Question: at which biaxial strain in the (11-20) plane does the density of Al2GaAs3 (P3m1) reach 4.342 g/cm³, within 0.010 g/cm³? Answered by calculations with r2SCAN in VASP. Settings that can be run are limited to -2, -1, 0, +1 and +2 %.

Run 1, at 0 %, gives 4.224 g/cm³.

Current value: too low. Since stretching a crystal usually lowers its density, the next setting is -1 %. Result: 4.285 g/cm³.

A linear estimate gives about -1.9 %. Run at -2 %, nearest possible: 4.345 g/cm³.

The target was 4.342 g/cm³, and this result is within tolerance. Done.